**Crystals of space group Pmmm: selection of a crystal with a given longitudinal speed of sound**

Among 11 crystals of space group Pmmm, a crystal with a longitudinal speed of sound of 5.64 km/s ± 0.09 km/s is sought. Candidates are calculated one after another using MACE 0.3.16 at the MACE-MPA-0 level.

Known values of the mean atomic mass for all candidates are given in the following table.

| candidate | mean atomic mass (u) |
|---|---|
| SiGe2SnO8 | 35.00 |
| TiTaAl2 | 70.70 |
| AlCo2Rh | 61.94 |
| ZrTaSiGe | 93.22 |
| Co3Cu2Ru | 67.49 |
| BaSrZrTiO6 | 46.00 |
| FeCo2Pt | 92.20 |
| Fe2CoPt | 91.43 |
| CoCu2Ag | 73.47 |
| FePt2Mo | 135.49 |
| Ni7Cu4PdSn4 | 77.89 |

For crystals of space group Pmmm, earlier results indicate that the longitudinal speed of sound is mostly lower where the mean atomic mass is higher. The candidates are chosen on this basis. FeCo2Pt was calculated first and yielded 4.86 km/s. As the last result is too low, CoCu2Ag, with a lower mean atomic mass (73.47 u), was calculated next and gave 4.18 km/s. Contrary to expectation, CoCu2Ag gave a result further from the target, so the mean atomic mass cannot serve as the sole guide. Further candidates are considered. To bring the value up, the next pick had a lower mean atomic mass. It was SiGe2SnO8, whose mean atomic mass was 35.00 u, and the result was 8.02 km/s. A linear estimate from the last two points places the target near a mean atomic mass of 58.84 u. The closest remaining candidate is AlCo2Rh, at 61.94 u, which yielded 5.82 km/s. Joining the last two results by a straight line, the target corresponds to a mean atomic mass of approximately 64.14 u. The calculation for Co3Cu2Ru, the nearest remaining candidate at 67.49 u, gave 5.62 km/s. The result lies within the tolerance, and the crystal is taken as the one that was looked for.